This search looks for the share of Mo replaced by Ta at which W3Mo3B2P2 (Amm2) reaches a lattice parameter a of 3.20 Å, within 0.01 Å. I ran the calculations with PBEsol in GPAW. Only the settings 0, 33.3, 66.7 and 100 % are open to me for calculations.

Starting point: 0 %, result 3.07 Å. I started at the end of the available range and got a value that was too low. That leaves only the settings on one side, and I continued with 66.7 %, which gave 3.20 Å. The result lies within the tolerance of the target, so no further runs are needed.